We want to find the share of Pt replaced by Au at which Pt (fcc) has a bulk modulus of 232 GPa, allowing 6 GPa either way. Each run is a calculation with PBEsol in VASP 6.6.1. Runs are available at 0, 25, 50, 75 and 100 % and at no other settings.

To begin, we try 100 %. The result is 174 GPa. The value from the first run, made at the end of the range, is too low. The remaining settings all lie on one side, so 75 % comes next. It yields 200 GPa. The straight line through our last two points crosses the target near 44 %. Running at 50 %, the closest setting, gives 228 GPa. This is within the tolerance of the target, so the search ends here after three runs.